### Screening crystals of space group P-62m for a chosen density

Runs with PBE in VASP 6.6.1 are used to find a crystal with a density of 4.273 g/cm³, within 0.100 g/cm³. There are 11 crystals of space group P-62m to choose from, and they are calculated one at a time. The following table gives the mean atomic mass of each candidate, known beforehand.

| candidate | mean atomic mass (u) |
|---|---|
| Ta3N | 139 |
| Al2GaN3 | 28 |
| Mg3Sn2N2 | 48 |
| Be3Sb | 37 |
| Si5Se | 37 |
| SiGe3 | 61 |
| Ba4Er | 143 |
| MoSe3 | 83 |
| Si3B | 24 |
| GaSe5 | 77 |
| Ti6Ge | 51 |

Among crystals of space group P-62m, a higher mean atomic mass mostly goes with a higher density. The search uses this to pick candidates. The first candidate is MoSe3. Its density comes out as 4.731 g/cm³. This result is too high. A crystal with a lower mean atomic mass is therefore next. This is GaSe5, with a mean atomic mass of 77 u. It gives 5.794 g/cm³. The result for GaSe5 moved away from the target, against the rule of thumb. So the mean atomic mass is not all that counts. The search goes on. Since the last result exceeded the target, Ti6Ge was tried next, as its mean atomic mass of 51 u was lower. It gave 5.017 g/cm³. This is above the target. The next crystal is Be3Sb, whose mean atomic mass of 37 u is lower. It gives 4.248 g/cm³. This value is close enough to the target. No further crystal is checked.